# Which of the crystals that contain nickel has the wanted Young's modulus

Among 11 crystals that contain nickel, I searched for a Young's modulus of 130.38 GPa within 3.00 GPa, running MEAM in LAMMPS for one candidate at a time.

The table lists the volume per atom for each candidate, from previous calculations.

```
candidate	volume per atom (Å³)
TiAl4Ni (Amm2)	15.01
MnNi4 (I4/mmm)	11.22
MnFe2Ni3 (P4/mmm)	11.56
MnFe2Ni5 (Cmmm)	11.41
MnFeCo2Ni4 (Pmm2)	11.25
Mn2CoNi (Pmmm)	11.54
MnFe2Ni2 (P4/mmm)	11.67
FeCo4Ni3 (P3m1)	11.11
MnFeCo3Ni3 (P-4m2)	11.26
Co7Ni (Pmm2)	11.04
NiCu4 (R-3m)	11.61
```

Earlier results for crystals that contain nickel show that those with a larger volume per atom mostly have a lower Young's modulus. That guides the choice here. The first run, for MnFe2Ni3, gives 180.39 GPa. That is above target. Next is NiCu4, with a larger volume per atom of 11.61 Å³. Result: 155.37 GPa. Above target, so the next candidate has a larger volume per atom: MnFe2Ni2 at 11.67 Å³. It gives 160.11 GPa. For MnFe2Ni2 the value moved away from the target. The tendency with volume per atom does not hold here. Since the value is too high, a larger volume per atom is needed. TiAl4Ni, with 15.01 Å³, gives 129.12 GPa. This crystal meets the target within the tolerance. Total: four runs.